**A screen of crystals that contain tin for a given elastic constant C12**

This record asks which of 12 crystals that contain tin has an elastic constant C12 of 43.3 GPa, to within 3.0 GPa. The elastic constant C12 is calculated for one candidate at a time with PET-OMAD-S in UPET. The table below lists the mean nearest-neighbour distance of each candidate, taken from earlier calculations.

| candidate | structure | mean nearest-neighbour distance (Å) |
|---|---|---|
| KLaSn2Te6 | P4/mmm | 3.12 |
| CdSnBiP | R3m | 2.61 |
| CdSnTeSe | P4/mmm | 2.92 |
| Cd4SnTe4Se | R3m | 2.96 |
| CdPt2Sn | P-6m2 | 2.73 |
| Sn3N4 | I-43d | 2.06 |
| Si4Ge5Sn | R3m | 2.42 |
| GeSnPb3C3 | R3m | 2.31 |
| ZnSn2S3 | P-3m1 | 2.70 |
| Ta6AlSnC4 | P-6m2 | 2.30 |
| Zn2GeSnO6 | R3 | 1.94 |
| Sn2SbCl | P-6m2 | 3.07 |

For crystals that contain tin, earlier results link a larger mean nearest-neighbour distance to a lower elastic constant C12 in most cases, so candidates were chosen with this in mind.

Starting with KLaSn2Te6, the calculated elastic constant C12 is 36.3 GPa.

As the result falls short of the target, the next candidate has a smaller mean nearest-neighbour distance. Sn2SbCl (3.07 Å) yields 32.0 GPa.

Against expectation, Sn2SbCl took the result away from the target. Clearly more than mean nearest-neighbour distance is involved. The search proceeds with the remaining candidates. With the result too low, the next choice is Cd4SnTe4Se, which has a smaller mean nearest-neighbour distance (2.96 Å). The calculation gives 34.2 GPa.

Draw a straight line through the last two results. It reaches the target near a mean nearest-neighbour distance of 2.51 Å. The closest remaining candidate is Si4Ge5Sn (2.42 Å), and it gives 43.4 GPa.

This crystal is therefore the one sought, and the search ends here.